At what share of P replaced by C does the heat capacity at 300 K of MoP (WC type) reach 19.42 J/(K·mol of atoms), within 0.20 J/(K·mol of atoms)? This is determined by calculations with PET-OMAD-S in UPET. Runs can be carried out at the following settings only: 0, 33.3, 66.7 and 100 %.

The initial run at 33.3 % gives a value of 20.48 J/(K·mol of atoms). Since the result lies above the target and the direction is not yet known, a second run is made at 66.7 %, giving 19.30 J/(K·mol of atoms). This is within the tolerance, and the search ends here.